We search 15 crystals of four elements for a minimum direct gap of 1.502 eV, within 0.200 eV, calculating one candidate at a time with G0W0@PBE in VASP. All structures had been relaxed with PBEsol before the properties were calculated with a different method.

For each candidate, the mean atomic mass is known in advance, as the following table shows.

\begin{tabular}{lr}
\hline
candidate & mean atomic mass (u) \\
\hline
YGa2InO6 (P-3m1) & 43.92 \\
ScAl2Ga3N6 (P31m) & 32.68 \\
Rb2KTaO8 (I-42m) & 43.25 \\
LaScAl2O6 (Fm-3m) & 33.38 \\
Al3GaSb2As2 (P-4m2) & 68.00 \\
Al3GaAs2P2 (P-4m2) & 45.31 \\
Ga4SbAsP2 (Cm) & 67.19 \\
MgPbSeS (R3m) & 85.63 \\
KNaAl2Te4 (I422) & 78.31 \\
Cs2BaSnI6 (P4/m) & 128.33 \\
NaSbTeSe (P3m1) & 87.83 \\
HfTiPb2S6 (Amm2) & 83.31 \\
Al3GaB2N6 (P3m1) & 21.36 \\
BaCdAsF (P4/nmm) & 85.92 \\
HfZn2GeO6 (R3) & 47.79 \\
\hline
\end{tabular}

Since earlier results for crystals of four elements show that a higher mean atomic mass mostly comes with a smaller minimum direct gap, we choose the next candidate with this in mind. LaScAl2O6 is calculated first, and its minimum direct gap is 3.319 eV. The value is too high. A higher mean atomic mass should help, so we take Al3GaSb2As2, whose mean atomic mass is 68.00 u, and obtain 1.460 eV. This crystal satisfies the target of 1.502 eV, which ends the search.